## Solving for strain along [001] under uniaxial stress: the uniaxial stress of SiC (zinc blende)

For SiC (zinc blende), we search for the strain along [001] under uniaxial stress at which the uniaxial stress equals −4.19 GPa within 0.80 GPa. All runs use LDA in CP2K. The set of possible settings consists of -2.4, -1.2, +1.2 and +2.4 % and nothing in between.

The first run, at +1.2 %, gives 4.18 GPa. The current result is too high. We use the fact that more stretching needs more tensile stress and choose −2.4 % as the next setting. This run gives −7.88 GPa. The last two runs, joined by a straight line, reach the target near −1.3 %. The run at −1.2 %, the nearest setting, returns −4.03 GPa. This matches the target −4.19 GPa within the tolerance, so no further run is needed. The search uses three runs.